Which biaxial strain in the (0001) plane brings SrAg4SbP (R3m) to the wanted volume per atom?

This report tracks a search: we vary the biaxial strain in the (0001) plane for SrAg4SbP (R3m) until its volume per atom reaches 20.59 Å³ within 0.03 Å³, calculating with PBEsol in VASP. At present the workflow accepts just the settings -3, -2, -1 and 0 %.

Our first run uses 0 % and returns 20.82 Å³. The last run leaves the value too high. It is known that stretching a crystal usually gives it more volume. Accordingly, the next run takes -1 %, giving 20.57 Å³. This falls within the tolerance, which completes the search in two runs.